This search looked for a longitudinal speed of sound of 3.72 km/s, within 0.10 km/s, among 10 crystals that contain indium. The longitudinal speed of sound was computed candidate by candidate with PET-MAD-S 1.6 in UPET. For reference, the candidates' volumes per atom from earlier calculations were as follows.

```
candidate,structure,volume per atom (Å³)
Ga2InAsN2,Imm2,15.96
Sc2AlIn3N6,C2/m,11.42
Al3InSbP3,Pmm2,23.84
In5Sb3As2,R3m,32.25
ZrHfIn2N4,Imma,12.36
Al2GaInSbAs3,P1,25.66
NaIn3Sb2Te2,P-4m2,36.69
LaIn2Sn,P4/mmm,26.66
Ga5In3Sb8,P3m1,31.20
GaInN2,P4/mmm,11.09
```

For crystals that contain indium, earlier results indicated that the longitudinal speed of sound was mostly lower when the volume per atom was larger. Candidates were picked on that basis. The first candidate was NaIn3Sb2Te2, with a calculated longitudinal speed of sound of 2.84 km/s. The result lay below the target. The next candidate, Ga5In3Sb8, had a smaller volume per atom (31.20 Å³) and gave 3.79 km/s. It matched 3.72 km/s within the tolerance, which identified it as the crystal looked for. The search took two runs.